Goal: find the biaxial strain in the (0001) plane that brings the minimum direct gap of ScAuO2 (P6_3/mmc) to 1.908 eV within 0.004 eV, using LDA calculations in FLEUR. The geometries come from an earlier relaxation with PBEsol. For this check, calculations are possible at -1, -0.5, 0, +0.5 and +1 % only, and I cannot add intermediate settings.

At 0 % the result is 1.868 eV. The value is below the target. With only one point I cannot tell which way to move, so I ran a second calculation at -1 %, which gives 1.821 eV. A linear estimate from the last two points puts the target near +0.85 %. I ran the closest setting, +1 %, and got 1.909 eV. That meets the target within tolerance. I ended the search after three runs.